The search looks among 12 crystals of three elements for one with a volume per atom of 20.02 Å³, within 0.40 Å³. Candidates are calculated one by one with MS1 in VASP.

For each candidate, the mean atomic mass is known in advance:

```
candidate  structure  mean atomic mass (u)
NbMoSi4         C2/m                  50.2
Si3Ge3N8          Cc                  29.6
SiSnP2         I-42d                  52.2
Ti2NiMo       P4/mmm                  62.6
Ti2GaMo       P4/mmm                  65.4
MgGeN2         I-42d                  31.2
Al2NiRu      Heusler                  53.4
Mg3ZnTe4       P-43m                  81.1
ZrCo2Si2      I4/mmm                  53.1
Al3Ni2Ru      P4/mmm                  49.9
Al3Cu2Ru      P4/mmm                  51.5
SiPbP2         I-42d                  74.3
```

Among crystals of three elements, a higher mean atomic mass has mostly gone with a larger volume per atom in earlier results. The search uses this to pick the next candidate.

1. The search starts with Al2NiRu, which gives 12.49 Å³.
2. The result falls short of the target. Mg3ZnTe4, whose mean atomic mass is higher at 81.1 u, follows and gives 32.75 Å³.
3. The last two results, joined by a straight line, point to a mean atomic mass of about 63.7 u. Ti2NiMo, at 62.6 u, is the closest left and gives 14.61 Å³.
4. By a straight line through the two latest results, the target lies near a mean atomic mass of 68.1 u. The nearest remaining candidate is Ti2GaMo, with 65.4 u, which gives 15.79 Å³.
5. Too low, so the search moves to a higher mean atomic mass. SiPbP2, with 74.3 u, gives 22.73 Å³.

The results so far and the rule guiding the search place the wanted crystal at a mean atomic mass between 65.4 u and 74.3 u. No untried candidate falls in this range. The closest result was that of SiPbP2, at 22.73 Å³.